## Finding the strain along [1-100] under uniaxial stress that gives HfSiC2 (P3m1) a chosen Debye temperature

This section follows a search for the strain along [1-100] under uniaxial stress at which the Debye temperature of HfSiC2 (P3m1) equals 403.12 K within 0.60 K, using PBEsol in Quantum ESPRESSO. We cannot choose the setting freely, because runs are possible only at -2.4, -1.6, -0.8 and 0 %.

Our first run is at 0 %. It gives 410.08 K.

Since the first run, made at the end of the range, gave a value that was too high, every setting that could lower it lies on the same side. We take -1.6 % next and find 403.15 K. This is within the tolerance of the target, so the search ends here.